The task is to find, among 11 crystals of three elements, one with a volume per atom of 11.769 Å³ within 0.500 Å³. Candidates are calculated one by one with LDA in SIESTA. Known values of the mean atomic mass for all candidates:

```
candidate  structure  mean atomic mass (u)
Hf2CN          P-6m2                    96
ScGaO3        I4/mcm                    33
Sn3TeSe5        P3m1                    98
WTeS           P-6m2                   114
ScInN2           R3m                    47
Sc2InN3       P2_1/m                    41
TiAg4Se4       I-42m                    88
Ta2NbGe6        C222                    99
GePb3C2         P3m1                   120
TaW14Mo        I-42m                   178
Ga4P3N         P-43m                    48
```

Earlier results for crystals of three elements show that those with a higher mean atomic mass mostly have a larger volume per atom. This guides the choice among the candidates.

1. The search starts with Ga4P3N, which gives 17.418 Å³.
2. To lower the result, a crystal with a lower mean atomic mass is taken: ScGaO3 (33 u). Its result is 10.008 Å³.
3. A linear estimate from the last two results points to a mean atomic mass of about 37 u. The closest remaining candidate is Sc2InN3, at 41 u, which gives 11.412 Å³.

This crystal meets the target of 11.769 Å³ within the tolerance and is the one that was looked for.